For BaCd2P2 (P-3m1), we need the biaxial strain in the (0001) plane at which its minimum direct gap comes to 0.764 eV within 0.005 eV. We find it with PBE runs in Elk 10.4.9. The available settings are -0.8, 0, +0.8 and +1.6 %, and runs are limited to these.

The first run, at 0 %, gives 0.744 eV.

That is too low, and one run does not show which way to go, so a second run follows at -0.8 %. It gives 0.763 eV. The target of 0.764 eV is thus met within the tolerance after two runs.